Candidates for a given minimum optical phonon frequency among crystals that contain thorium

It is to be found which of 10 crystals that contain thorium reaches a minimum optical phonon frequency of 252 cm⁻¹ to within 3 cm⁻¹. For this, r2SCAN calculations in VASP are run on one candidate at a time.

Values of mean nearest-neighbour distance from earlier calculations are given below for each candidate.

```
candidate     structure  mean nearest-neighbour distance (Å)
ThNi2H2          P6/mmm                                 1.90
ThAu2            P6/mmm                                 2.92
Th3Al2           P4/mbm                                 3.03
ThB12             Fm-3m                                 1.83
ThVB4              Cmmm                                 2.03
ThPtSn     half-Heusler                                 2.94
ThRh2          P6_3/mmc                                 2.80
ThAl2Au2         P4/nmm                                 2.70
Th2Ag            I4/mcm                                 3.12
ThSn3        Cu3Au type                                 3.35
```

The selection is guided by a trend seen in earlier results for crystals that contain thorium: where the mean nearest-neighbour distance is larger, the minimum optical phonon frequency is mostly lower. A first calculation was made for ThAu2, giving 63 cm⁻¹. The value is too low. The search moves to a smaller mean nearest-neighbour distance. For ThB12, with 1.83 Å, the result is 250 cm⁻¹. This crystal is therefore taken to be the one sought, and the search is concluded after two runs.